The question is which biaxial strain in the (001) plane brings the volume per atom of Al3Pt5 (Pbam) to 14.56 Å³, with a tolerance of 0.03 Å³. It is answered with PET-OMat-S calculations in UPET. Only the following settings can be computed: -2.4, -1.2, 0, +1.2 and +2.4 %.

A first run at 0 % yields 14.84 Å³. The last result is too high. Given that stretching a crystal usually gives it more volume, the search moves to -2.4 %. This setting yields 14.55 Å³. This run is within the tolerance. No further settings are tried.